### Biaxial strain in the (0001) plane needed for a given mean nearest-neighbour distance in ZnCdTe2 (R3m)

Which biaxial strain in the (0001) plane gives ZnCdTe2 (R3m) a mean nearest-neighbour distance of 2.753 Å, to within 0.001 Å? PBE runs in VASP settle this. The accessible settings are limited to 0, +0.75, +1.5 and +2.25 %.

The search starts at +1.5 %, which gives 2.750 Å. +2.25 % is chosen next, because the value is too low and stretching a crystal usually moves its atoms apart. It gives 2.755 Å. The search ends without a match. Between +1.5 % and +2.25 % the result passes through 2.753 Å, but neither run falls within the tolerance. +2.25 % comes closest with 2.755 Å, and a straight line between the two results suggests about +1.95 %.